The task is to find which of 14 point defects in crystals that contain molybdenum has a defect formation energy of 8.8 eV, within 0.1 eV. The defect formation energy is calculated for one candidate at a time with MACE-MPA-0 in MACE.

For each candidate, the maximum shift of a host atom from earlier calculations is given in the following table.

| candidate | crystal structure | defect | max. shift of a host atom (Å) |
|---|---|---|---|
| CrMo3N4 | P-3m1 | N interstitial, cell of 33 atoms | 0.4 |
| Mo | bcc | Mo interstitial, cell of 33 atoms | 1.1 |
| MoSiGe | I4mm | Ge-on-Si antisite, cell of 27 atoms | 0.0 |
| TaW6Mo | P2/m | Mo-on-Ta antisite, cell of 32 atoms | 0.0 |
| Mo2N | P6_3/mmc | Mo vacancy, cell of 23 atoms | 0.2 |
| Ti3MoSi4 | Pm | Ti-on-Mo antisite, cell of 32 atoms | 0.0 |
| CuAg2Mo2 | I4mm | Cu vacancy, cell of 24 atoms | 0.1 |
| TaWMoN3 | Pmn2_1 | Mo vacancy, cell of 23 atoms | 0.1 |
| W2MoS6 | – | Mo-on-W antisite (site 1 of 2), sheet, cell of 27 atoms | 0.0 |
| TaW2Mo2C5 | P3m1 | H interstitial, cell of 41 atoms | 0.0 |
| ZrMoN2 | P-6m2 | Zr-on-Mo antisite, cell of 36 atoms | 0.1 |
| WMo | Imma | W-on-Mo antisite, cell of 36 atoms | 0.0 |
| Pt6WMo2 | C2/m | W-on-Mo antisite, cell of 27 atoms | 0.0 |
| RuMo | WC type | Mo vacancy, +1.6% biaxial strain in the (0001) plane, cell of 35 atoms | 0.0 |

Within point defects in crystals that contain molybdenum, earlier results associate a larger maximum shift of a host atom mostly with a higher defect formation energy, which guides the choice.

1. Starting with the Mo-on-Ta antisite in TaW6Mo, the calculated defect formation energy is 0.3 eV.
2. As the result lies below the target, the Mo interstitial in Mo is chosen next for its larger maximum shift of a host atom of 1.1 Å. It yields 8.8 eV.

This meets the target within the tolerance, and the crystal sought is thus identified.